Which of 10 crystals of space group Cmcm has a refractive index of 1.742, within 0.020? The refractive index is calculated with PBEsol in VASP, one candidate at a time.

Earlier calculations give the band gap of each candidate, listed below.

```
candidate  band gap (eV)
Li2TeO4              2.0
Li4SiO4              5.3
Li4GeO4              4.2
RbAg2I3              2.1
SnSbClO2             1.4
NaTaO3               2.4
VGaO4                3.1
CsAg2Br3             2.1
Li4SnO4              2.7
RbAuSe               1.7
```

Earlier results for crystals of space group Cmcm show that those with a larger band gap mostly have a lower refractive index. This guides the choice of candidates.

The calculation for CsAg2Br3, the first candidate, gives a refractive index of 1.929. As the value is above the target, Li4SnO4 is tried next, having a larger band gap (2.7 eV). It yields 1.833. By a linear estimate from the last two results, the target corresponds to a band gap of about 3.3 eV. The nearest remaining candidate is VGaO4, at 3.1 eV. It gives 2.108. The result for VGaO4 moved away from the target, contrary to the rule of thumb. The band gap therefore does not decide the matter alone. The search continues. Since the result is too high, Li4GeO4 is chosen next for its larger band gap of 4.2 eV. The result is 1.731. The crystal therefore meets the requirement, and the search stops after four runs.